# Which strain along [001] under uniaxial stress gives LaAlO3 (Imma) the wanted volume per atom

This section looks for the strain along [001] under uniaxial stress at which the volume per atom of LaAlO3 (Imma) is 10.98 Å³, within 0.01 Å³. All runs use MACE-MPA-0+D3(BJ) in MACE 0.3.16. Calculations can be carried out only at the following settings: -1, 0, +1 and +2 %.

A first run at 0 % yields 10.94 Å³. So far the result is too low, and stretching a crystal usually gives it more volume. This points to +1 % as the next setting, which yields 11.00 Å³. Results for the neighbouring settings 0 % and +1 % lie on either side of the target of 10.98 Å³, and both miss the tolerance. Closest is +1 %, which gives 11.00 Å³. A linear estimate between the two puts the target at about +0.7 %.